### Which of the crystals of space group P1 has the Debye temperature I need

This page records a search among 11 crystals of space group P1 for a Debye temperature of 825.41 K (tolerance 20.00 K). Calculations were done one by one with MACE-MPA-0 in MACE 0.3.16.

The volume per atom of each candidate is already known from earlier calculations, and I list it in the table below.

| candidate | volume per atom (Å³) |
|---|---|
| Zn3CdSi2Ge2O12 | 9.42 |
| Mg3ZnSi4N8 | 10.81 |
| Li4GeSn3N4O4 | 12.99 |
| K4ZnCd3O6 | 18.40 |
| ZnCd2Hg3Te6 | 35.58 |
| Al2Ga4AsP5 | 21.35 |
| Cu2HgGeS4 | 20.80 |
| MgZnCd2Te3Se | 32.52 |
| Si3CO8 | 14.70 |
| PdPt3Te7Se | 24.48 |
| Co2Ni2SiGe3 | 13.11 |

Earlier results for crystals of space group P1 show that those with a larger volume per atom mostly have a lower Debye temperature. I used this to guide the choice. First candidate: Cu2HgGeS4, with 202.97 K. That is too low, so next is a crystal with a smaller volume per atom: Mg3ZnSi4N8, with 10.81 Å³. It gives 816.85 K. That is close enough to 825.41 K, so the search ends with this crystal.